Finding the share of As replaced by Sb that gives AlGa3In2As6 (Cm) a chosen volume per atom

Which share of As replaced by Sb gives AlGa3In2As6 (Cm) a volume per atom of 24.5 Å³, within 0.3 Å³? Calculations with PBEsol, carried out in VASP 6.6.1, settle this. No settings other than 0, 33.3, 50, 83.3 and 100 % can be run.

At 50 %, the first calculation gives 27.3 Å³. This value is too high. One run does not show which way to move, so a second run is made at 83.3 %. It gives 29.5 Å³. The last two runs define a straight line that meets the target at roughly 8 %. The setting 0 % lies closest to this. It gives 24.4 Å³. The target of 24.5 Å³ is thus met within the tolerance. The search ends after three runs.